I searched 14 crystals with the rutile structure for a density of 13.1 g/cm³ within 0.4 g/cm³. The density of each candidate was computed individually with PBE in VASP 6.6.1. The mean atomic mass of each candidate is already known and is listed below.

```
candidate  mean atomic mass (u)
TiTe2                       101
KCd2                         88
BeRe2                       127
CsTl2                       181
ZnTl2                       158
BeH2                          4
CdSi2                        56
NaIr2                       136
Al2P                         28
Sr2O                         64
Tl2I                        179
HfPt2                       190
ZnF2                         34
TiB2                         23
```

Earlier results for crystals with the rutile structure show that those with a higher mean atomic mass mostly have a higher density, and I used this to guide the choice.

I began with TiTe2, which gave 5.9 g/cm³. The value was too low. HfPt2 has a higher mean atomic mass (190 u) and gave 13.3 g/cm³. With this result inside the tolerance, this crystal is the one sought, found after two runs.